**Locating the pressure at which ZrC (rock salt) attains a prescribed change in volume per atom**

This section follows a search for the pressure that gives ZrC (rock salt) a change in volume per atom of −3.393 %, within 0.200 %, the change in volume per atom being calculated with PBE in Quantum ESPRESSO. At our disposal are runs at the settings 4, 8, 12 and 16 GPa and at no others, and it is within this set that the answer has to be found.

The search opens with a run at 16 GPa, which gives −6.138 %. Since the first run used a boundary setting and fell short of the target, there was no choice about the direction in which to proceed. The following run, with 12 GPa, gave −4.771 %. Drawing a straight line through the last two points, one expects the target near 8.0 GPa. The run at 8 GPa, the nearest setting to this, yields −3.304 %. This lies within the tolerance, and the search ends here.